## B6PN5 (P-62m): setting the band gap by means of pressure

Calculations with HSE06@PBE in GPAW 26.7.0 are carried out at several settings of pressure in order to determine where the band gap of B6PN5 (P-62m) reaches 1.310 eV, within 0.040 eV. Prior to these calculations, all structures were relaxed with rev-vdW-DF2. Runs can be carried out at 0, 1.5, 3, 4.5 and 6 GPa only.

Starting at 0 GPa, the value obtained is 1.871 eV. At the extreme setting used first, the computed value is too high. The remaining settings lie on a single side, and 1.5 GPa is taken next. It gives 1.643 eV. A linear estimate based on the last two results places the target near 3.7 GPa. The run is made at the closest available setting, 3 GPa, and yields 1.463 eV. A straight line through the last two runs reaches the target at about 4.3 GPa. The nearest available setting is 4.5 GPa, which gives 1.305 eV. The deviation from 1.310 eV is within the tolerance. The search is therefore complete after four runs.